We want to find the pressure at which W4MoC5 (Cm) has a mean nearest-neighbour distance of 2.189 Å, give or take 0.002 Å. To find it, we run PBEsol calculations in VASP 6.6.1. The available settings are limited to 0, 5, 10 and 20 GPa.

At 10 GPa, the first calculation yields 2.171 Å.

Our current value is too low, and pressure usually brings the atoms closer together. The search therefore moves to 0 GPa, which gives 2.188 Å. That is within the tolerance, so the search ends here.